At which pressure does the lattice parameter c of NbPtTe2Se2 (P2/m) come to 6.7364 Å, within 0.0005 Å? Calculations with PBE+D3(BJ) in VASP 6.6.1 are used to answer this. Runs are possible at 0, 0.5, 1 and 2 GPa only, so the answer has to be one of these settings.

The search begins at 0 GPa, with a result of 6.7387 Å. With the value too high, the choice of the next setting follows from the fact that pressure usually shortens the lattice parameters. It is 1 GPa, with a result of 6.7344 Å. A straight line through the last two runs reaches the target at about 0.53 GPa. The nearest available setting is 0.5 GPa, which gives 6.7363 Å. This is within the tolerance, and the search ends after three runs.